Which of 9 crystals of four elements has a formation energy of -2.1738 eV/atom within 0.0800 eV/atom? To answer this, the formation energy was calculated candidate by candidate using r2SCAN in VASP 6.6.1.

The volume per atom of each candidate, taken from earlier calculations, is listed below.

```
candidate          volume per atom (Å³)
V2AlGaO8 (P-1)                    9.473
Cu2Ag2TeSe (P4mm)                18.921
KTlPb2I6 (C2/m)                  42.588
Nb3AlPtW3 (R3)                   16.393
GaIn3Sb2As2 (Cm)                 30.221
MgCd5Se3S3 (P3m1)                26.713
ZnCdSnO3 (Pmm2)                  17.356
ZnAgSbO4 (I-4)                   16.184
Nb2SbPO10 (Pm)                   13.846
```

Earlier results for crystals of four elements show that those with a larger volume per atom mostly have a higher formation energy. This trend guided the choice of candidates.

1. The calculation for MgCd5Se3S3, taken first, yields -0.8969 eV/atom.
2. This is above the target, so a crystal with a smaller volume per atom was chosen next: Nb2SbPO10, whose volume per atom is 13.846 Å³. It gives -2.1711 eV/atom.

This crystal meets the criterion, and the search stops here.